Among 11 sheets that contain sulfur, I look for one whose minimum direct gap is 1.355 eV within 0.070 eV. Each candidate gets its own PBE+D3(BJ) calculation in the unnamed plane-wave code. The table gives the mean nearest-neighbour distance of each candidate, taken from earlier calculations.

```json
[
  {"candidate": "Au2SO4", "form": "single layer", "mean nearest-neighbour distance (Å)": 1.66},
  {"candidate": "GeSnSe3S", "form": "single layer", "mean nearest-neighbour distance (Å)": 2.54},
  {"candidate": "WMoSe2S2", "form": "5 layers", "mean nearest-neighbour distance (Å)": 2.44},
  {"candidate": "ZrHf2S6", "form": "single layer", "mean nearest-neighbour distance (Å)": 2.55},
  {"candidate": "AlGa2In3Se3S3", "form": "2 layers", "mean nearest-neighbour distance (Å)": 2.49},
  {"candidate": "Nb2W3Se5S5", "form": "single layer", "mean nearest-neighbour distance (Å)": 2.47},
  {"candidate": "Li3AlGa2S6", "form": "3 layers", "mean nearest-neighbour distance (Å)": 2.33},
  {"candidate": "Sb4Te2SeS3", "form": "3 layers", "mean nearest-neighbour distance (Å)": 2.78},
  {"candidate": "Mo3TeSeS4", "form": "single layer", "mean nearest-neighbour distance (Å)": 2.45},
  {"candidate": "In4TeSeS2", "form": "single layer", "mean nearest-neighbour distance (Å)": 2.60},
  {"candidate": "WMoSe3S", "form": "single layer", "mean nearest-neighbour distance (Å)": 2.47}
]
```

Earlier results for sheets that contain sulfur show that those with a larger mean nearest-neighbour distance mostly have a smaller value of minimum direct gap. I use this to choose the next candidate.

1. My first run is for Li3AlGa2S6, and the result is 2.231 eV.
2. The result is above the target. Next is In4TeSeS2, with a larger mean nearest-neighbour distance of 2.60 Å, which gives 1.374 eV.

This crystal meets the target, and I end the search.